# Which of the elemental crystals comes closest to the target Sommerfeld coefficient

The question for this part of the work was which of 8 elemental crystals reaches a Sommerfeld coefficient of 7.59 mJ/(K²·mol of atoms), within 0.70 mJ/(K²·mol of atoms). We answered it with PBEsol+DMFT calculations in w2dynamics, one candidate after another. The structures used here were relaxed beforehand with PBEsol. DMFT describes the paramagnet at 600 K. The quasiparticle mass enhancement of each candidate is known from earlier calculations and is listed in the table below.

| candidate | structure | mass enhancement |
|---|---|---|
| Ti | hcp | 1.2 |
| Ni | R-3m | 2.2 |
| Ni | fcc | 2.2 |
| Fe | fcc | 1.9 |
| Mo | fcc | 1.1 |
| Fe | hcp | 1.5 |
| Mn | bcc | 2.2 |
| Pd | hcp | 1.3 |

Within elemental crystals, earlier results show the quasiparticle mass enhancement and the Sommerfeld coefficient rising together for the most part, with a larger quasiparticle mass enhancement mostly meaning a larger Sommerfeld coefficient, and this informed the order of the search. The search opened with Mo, which gave 3.31 mJ/(K²·mol of atoms). This is too low, so we turned next to a crystal with a larger quasiparticle mass enhancement, namely Pd, whose quasiparticle mass enhancement is 1.3. It gave 7.58 mJ/(K²·mol of atoms). That matches the target of 7.59 mJ/(K²·mol of atoms), and the search was complete.